Finding the biaxial strain in the (0001) plane that gives SiC (P6_3mc) the wanted volume per atom

Here we search for the biaxial strain in the (0001) plane at which the volume per atom of SiC (P6_3mc) equals 10.14 Å³ to within 0.03 Å³, using Tersoff in LAMMPS 22 Jul 2025. We can only run the calculation at -2, -1, 0, +1 and +2 %.

The starting point is 0 %, with a result of 9.80 Å³. So far the result is too low. We know that stretching a crystal usually gives it more volume, and that points the search toward +2 %. The run with +2 % gave 10.12 Å³. That is inside the tolerance for a target of 10.14 Å³, so we stop after two runs.